Here we search for the pressure that gives Si2Ge (Cm) a density of 3.56 g/cm³, within 0.01 g/cm³, using Tersoff in LAMMPS 22 Jul 2025. The choice is limited to 0, 2, 4 and 6 GPa, the only settings at which runs can be made.

At 0 GPa, the first result is 3.42 g/cm³. So far the result is too low. We know that pressure raises the density, so we move to 4 GPa and get 3.56 g/cm³. That is close enough to the target of 3.56 g/cm³, and we are done after two runs.